## Matching a wanted band gap within crystals that contain nitrogen

Which of 14 crystals that contain nitrogen has a band gap of 1.79 eV, within 0.10 eV? We calculate the band gap for one candidate at a time with evGW0@PBEsol in VASP. The crystal structures come from a prior relaxation with r2SCAN. Below, each candidate appears with its known mean atomic mass.

| candidate | structure | mean atomic mass (u) |
|---|---|---|
| YSc2InN4 | Cm | 43.7 |
| Si2GeSn3N8 | Cm | 42.6 |
| Al3InN4 | P3m1 | 31.5 |
| HfZnGa2N4 | I-42m | 54.9 |
| GaAl3N4 | P-43m | 25.8 |
| ZnGa2SnN4 | I-42m | 47.4 |
| Sc2GaInN4 | Cm | 41.3 |
| ScAl3N4 | P3m1 | 22.7 |
| ZnGa2GeN4 | I-42m | 41.7 |
| GaAl3N4 | P3m1 | 25.8 |
| ZnGa2SiN4 | I-42m | 36.1 |
| AlGaIn2N4 | R3m | 47.8 |
| Sc2AlInN4 | Cm | 36.0 |
| CuBC4N4 | P-43m | 17.8 |

The search draws on earlier results for crystals that contain nitrogen, which show that a higher mean atomic mass mostly comes with a smaller band gap.

A calculation on AlGaIn2N4 opens the search and returns 1.30 eV.

To bring the result up toward the target, we choose a lower mean atomic mass: YSc2InN4 with 43.7 u, giving 2.05 eV.

The last two results suggest, by a linear estimate, a mean atomic mass of about 45.1 u, so the next candidate is ZnGa2SnN4 (47.4 u). Its result is 1.81 eV.

With this result, the crystal matches the target, and the search finishes.